The task is to find, among 11 crystals that contain germanium, a crystal whose effective electron mass is 0.199 mₑ, with a tolerance of 0.010 mₑ. Each candidate is calculated in turn using PBE in VASP. The geometries were not relaxed with the method used here but beforehand with PBEsol.

For each candidate, the band gap is already known from previous calculations. These values are collected below.

```
candidate,structure,band gap (eV)
SiGe2PbO8,Cmm2,0.805
SiGe3O8,C2,3.802
SiGe4SnN8,R3m,1.637
Mg2Ag4SiGeTe8,C2,0.423
HfGe2SnO6,P4/m,1.647
ZrHfGe2O8,I-4m2,4.321
GeSeS,Pc,1.791
BaGeO3,P6_3/mmc,3.660
Hf3SiGe2N8,Pm,2.019
HfSiGe2O8,Pm,1.877
HfGeO4,I-4m2,2.965
```

The choice is guided by earlier results for crystals that contain germanium, in which those with a larger band gap mostly have a larger effective electron mass as well. We start with BaGeO3. Its effective electron mass is 0.361 mₑ. The result is above the target. We therefore move to a smaller band gap and take Hf3SiGe2N8 (2.019 eV), which gives 0.419 mₑ. The result for Hf3SiGe2N8 runs against the expected tendency and moves away from the target. Other things besides band gap must play a part, so the search continues. As the result lies above the target, the next choice is Mg2Ag4SiGeTe8, with a smaller band gap of 0.423 eV. It gives 0.094 mₑ. Assuming a straight line through the last two results gives an estimated band gap of 0.939 eV. Of the candidates still open, SiGe2PbO8, with 0.805 eV, is closest. It gives 0.198 mₑ. This crystal is therefore the one we were looking for, and no further candidates need checking.